## Adjusting strain along [11-20] under uniaxial stress to reach a chosen volume per atom for Si2GeSn (P3m1)

Aim: find the strain along [11-20] under uniaxial stress at which Si2GeSn (P3m1) has a volume per atom of 25.047 Å³, within 0.020 Å³. The runs use PBE in the unnamed plane-wave code. Worth bearing in mind that runs are limited to 0, +0.75, +1.5 and +2.25 %.

A first calculation at +1.5 % comes out at 25.158 Å³. Because stretching a crystal usually gives it more volume, and the current value is too high, 0 % is the setting to try next. It gives 24.924 Å³. By a linear estimate the target sits at about +0.79 %, so the next run is at the nearest available setting, +0.75 %. Result: 25.042 Å³. This meets the target of 25.047 Å³ to within the tolerance, and the search ends.

Summary of the runs, in chronological order:

```
strain (%)  volume per atom (Å³)
1.5                       25.158
0                         24.924
0.75                      25.042
```